We want the biaxial strain in the (110) plane at which the Drude plasma energy of Au (fcc) reaches 8.886 eV, within 0.006 eV. PBEsol calculations in VASP answer this. Our data set gives results at -1.5, 0, +1.5 and +3 % only.

The search starts at +3 %, with a result of 8.826 eV.

With the first run placed at the extreme end of the range and its result too low, the search could only move in one direction. +1.5 % was therefore tried next, giving 8.888 eV.

We are within the tolerance now, and the search stops after two runs.